# Screening crystals of space group P3m1 by elastic constant C44: a guide for beginners

This search asks which of 14 crystals of space group P3m1 reaches an elastic constant C44 of 72.0 GPa, with a tolerance of 0.8 GPa. The calculations use PBEsol in GPAW 26.7.0 and treat the candidates one by one.

Earlier calculations have already provided the volume per atom for every candidate, as shown in the table below.

<table>
<tr><th>candidate</th><th>volume per atom (Å³)</th></tr>
<tr><td>Al2GaSb3</td><td>28.9</td></tr>
<tr><td>Zn2BeSeS2</td><td>18.5</td></tr>
<tr><td>Hg2TeS</td><td>29.9</td></tr>
<tr><td>Zn2HgTeSe2</td><td>26.2</td></tr>
<tr><td>MgZn2SeS2</td><td>21.4</td></tr>
<tr><td>Zn3CdS4</td><td>20.5</td></tr>
<tr><td>LaYO3</td><td>14.6</td></tr>
<tr><td>Zn2TeS</td><td>23.3</td></tr>
<tr><td>Al2InSb3</td><td>30.7</td></tr>
<tr><td>Cd2TeS</td><td>29.0</td></tr>
<tr><td>ZnHgSeS</td><td>23.8</td></tr>
<tr><td>Al3BiSbAs</td><td>27.9</td></tr>
<tr><td>MgZnCd2Te4</td><td>32.2</td></tr>
<tr><td>ZnPbAsP</td><td>24.6</td></tr>
</table>

A helpful pattern comes from earlier results for crystals of space group P3m1: when the volume per atom is larger, the elastic constant C44 is mostly lower. We use this to decide where to look.

For Zn3CdS4, the first candidate, the result is 23.2 GPa. This is too low, so we next try a crystal with a smaller volume per atom: LaYO3, whose volume per atom is 14.6 Å³. It gives 72.3 GPa. This crystal therefore meets the target of 72.0 GPa within the tolerance, and the search stops after two runs.